For Ni2SiGe (Pmn2_1), the question is which thickness of a film with (100) faces gives a work function of 4.661 eV within 0.002 eV. Each run is a PBE calculation in VASP. The answer is limited to the computed settings, which are 5.1, 6.8, 8.5 and 10.2 Å.

At 5.1 Å, the starting point, the result is 4.501 eV. Because the first run, at the end of the range, gave too low a value, all remaining candidates lie on one side. The next is 6.8 Å, with a result of 4.597 eV. Since the last step fell short in the right direction, the search moves on to 10.2 Å. The result is 4.665 eV. Between 6.8 Å and 10.2 Å lies the target. At 8.5 Å, the result is 4.661 eV. With this run the target of 4.661 eV is reached within the tolerance, after four runs in all.